Calculations in GPAW 26.7.0 with HSE06@PBE give the minimum direct gap of one candidate at a time. The search covers 15 crystals of space group I4/mmm that contain oxygen. The target is 3.327 eV, within 0.100 eV. Each crystal structure was first relaxed with PBE, then used in these calculations.

Known beforehand is the mean atomic mass of each candidate:

| candidate | mean atomic mass (u) |
|---|---|
| Sr2HfO4 | 59.7 |
| Cs2HgO2 | 99.7 |
| TaNbAl2Pb4O12 | 67.4 |
| Sr4As2O | 73.8 |
| K4I2O | 60.9 |
| Li2MgNb2O7 | 28.0 |
| Ca4Sb2O | 60.0 |
| RbAgO | 69.8 |
| KAgO | 54.3 |
| Sr4P2O | 61.2 |
| SrLi2Ta2O7 | 47.9 |
| Na2HgO2 | 55.7 |
| Sr4Sb2O | 87.1 |
| Ca4TaNbAl2O12 | 34.0 |
| Ba2GeO4 | 58.8 |

Among crystals of space group I4/mmm that contain oxygen, a higher mean atomic mass mostly goes with a smaller minimum direct gap. Earlier results show this. We use it to pick the next candidate. We start with KAgO. The result is 2.906 eV. Below target, so the search turns to a lower mean atomic mass. Ca4TaNbAl2O12 has 34.0 u and gives 3.309 eV. The result matches 3.327 eV within the tolerance. The search among the crystals stops here.